We want to know at which thickness of a film with (010) faces the mean nearest-neighbour distance of HfTi3N2 (Amm2) reaches 2.0656 Å, within 0.0010 Å. We answer this with PET-MAD-S 1.6 calculations in UPET. Runs are available at 3.5, 7, 10.4 and 13.9 Å and at no other settings.

We begin at 10.4 Å and obtain 2.0791 Å. The result is higher than wanted. Which way to move is not yet known from one run, so the next calculation is at 13.9 Å. It gives 2.0848 Å. That moved away from the target. We therefore try 7 Å, on the opposite side, and get 2.0692 Å. The last step did not go far enough, although its direction was right. A run further along, at 3.5 Å, yields 2.0656 Å. With this result inside the tolerance, we stop after four runs.